Density of states near the Fermi level among crystals of space group R3m that contain selenium

This search looks for a crystal among 8 crystals of space group R3m that contain selenium whose density of states near the Fermi level comes to 0.432 states/eV per atom, to within 0.020 states/eV per atom. Each is calculated in turn with rVV10 in the unnamed code. Earlier calculations supply volume per atom for all candidates, listed below.

| candidate | volume per atom (Å³) |
|---|---|
| CdSnTeSe | 28.81 |
| TaSeS | 21.44 |
| CdGeSe3 | 23.73 |
| NbSeS | 21.49 |
| TaSe2 | 22.87 |
| GaInTe2Se | 28.34 |
| CdSnTeSe2 | 27.68 |
| HgSnTeSe | 28.92 |

Earlier results for crystals of space group R3m that contain selenium show that a larger volume per atom mostly comes with a lower density of states near the Fermi level. This guides the choice of candidate.

First candidate: CdGeSe3. Density of states near the Fermi level: 0.652 states/eV per atom. The result is above target, so CdSnTeSe2, with a larger volume per atom of 27.68 Å³, is next. It gives 0.465 states/eV per atom. From a linear estimate, the target lies at a volume per atom of about 28.38 Å³. GaInTe2Se has 28.34 Å³ and yields 0.437 states/eV per atom. This crystal meets the target within tolerance. The search stops here.